Which of these 9 crystals that contain aluminium has a mean nearest-neighbour distance of 2.4325 Å, within 0.0070 Å? We find out by running WC in SIESTA 5.4.2 on one candidate at a time. The mean atomic mass is known for each crystal, and we list it below:

```json
[
  {"candidate": "Ti6AlSiC4 (P-6m2)", "mean atomic mass (u)": 33},
  {"candidate": "AlInS3 (R3c)", "mean atomic mass (u)": 48},
  {"candidate": "Al5InAs5P (Cm)", "mean atomic mass (u)": 55},
  {"candidate": "AlGa2P3 (Cm)", "mean atomic mass (u)": 43},
  {"candidate": "AlInSbP (P-4m2)", "mean atomic mass (u)": 74},
  {"candidate": "AlIn7As8 (Pmm2)", "mean atomic mass (u)": 89},
  {"candidate": "Al2NiAg (R-3m)", "mean atomic mass (u)": 55},
  {"candidate": "AlInAs2 (R3m)", "mean atomic mass (u)": 73},
  {"candidate": "Al2SbAs (P3m1)", "mean atomic mass (u)": 63}
]
```

We lean on a trend from earlier results. In crystals that contain aluminium, the ones with a higher mean atomic mass mostly show a larger mean nearest-neighbour distance, and that tells us where to look.

Our first calculation, for AlIn7As8, gives a mean nearest-neighbour distance of 2.6052 Å. That is too high, so we pick a crystal with a lower mean atomic mass: Al2SbAs, at 63 u, which gives 2.5332 Å. The result is above the target, so we go for a lower mean atomic mass. With AlInS3, at 48 u, we get 2.4343 Å. This crystal fits 2.4325 Å, and the search ends here after three runs.